Finding a crystal with a set volume per atom among crystals that contain zirconium

The task was to find, among 14 crystals that contain zirconium, one whose volume per atom was 25.385 Å³ within 0.500 Å³. Candidates were calculated one at a time with r2SCAN in VASP 6.6.1.

The known mean atomic mass of all candidates is given below.

```
candidate,structure,mean atomic mass (u)
ZrH2,fluorite,31
ZrAlPd3,cubic perovskite,87
ZrC,NiAs type,52
ZrC,CsCl type,52
Zr3Si,Cu3Au type,75
Zr2B,P6/mmm,64
ZrB3,Pm-3n,31
ZrO2,P4_2/nmc,41
ZrB2,Fmmm,38
Zr2O,Pn-3m,66
ZrB,CsCl type,51
Zr3Si2,P4/mbm,66
ZrSb3,Cu3Au type,114
ZrSi2,rutile,49
```

Earlier results for crystals that contain zirconium showed that those with a higher mean atomic mass mostly had a larger volume per atom, and this guided the choice. The search began with ZrH2, at 9.215 Å³. This was too low, so the next candidate had a higher mean atomic mass: ZrSb3, at 114 u. It gave 25.116 Å³. This was the crystal the search had been looking for, found after two runs.